Calculations with PBEsol in Quantum ESPRESSO are used to find the share of Si replaced by Hf at which TiSi3O8 (Immm) has a lattice parameter a of 5.5421 Å, within 0.0400 Å. The available settings are limited to 0, 33.3, 66.7 and 100 %.

The first run, at 66.7 %, gives 6.0560 Å. A second run at 33.3 % is needed, because the first value is too high and one run gives no direction. It yields 5.8609 Å. The change was in the right direction but too small. A further step to 0 % is made and gives 5.5157 Å. The tolerance is met, and the search is concluded after three runs.